Finding a crystal with the wanted minimum direct gap among crystals that contain germanium

Among 13 crystals that contain germanium, we look for one with a minimum direct gap of 0.531 eV, to within 0.090 eV. Each candidate is calculated in turn, with PBEsol in FLEUR. For the structures, we relied on a prior relaxation with r2SCAN. For each candidate we already know the mean atomic mass, shown in the table below.

```
candidate,structure,mean atomic mass (u)
ZnBeGe2N4,I-4,34
Ge4PbTe2Se3,R3m,99
Ge2Sn2Te3Se,Cm,106
Ge3SnTe4,C2/m,106
Ca2SiGeO6,Fm-3m,28
TiSi2GeO8,Immm,25
Ba2SiGeO6,Fm-3m,47
MgGeO2,R-3m,32
SiGe,wurtzite,50
Cs2GeF6,Fm-3m,50
GeO2,Pbcn,35
Ge5Te4Se,I4/mmm,95
Mg2GeSnP4,I-4,45
```

Earlier results for crystals that contain germanium show that those with a higher mean atomic mass mostly have a smaller minimum direct gap. We use this to guide the choice. First up is Cs2GeF6, with a minimum direct gap of 6.379 eV. That is too high, so next we take a crystal with a higher mean atomic mass: Ge2Sn2Te3Se, whose mean atomic mass is 106 u. It gives 0.406 eV. The value is too low. Going to a lower mean atomic mass, the next candidate is Ge4PbTe2Se3 at 99 u, giving 0.574 eV. So this is the crystal we wanted, and the search ends here.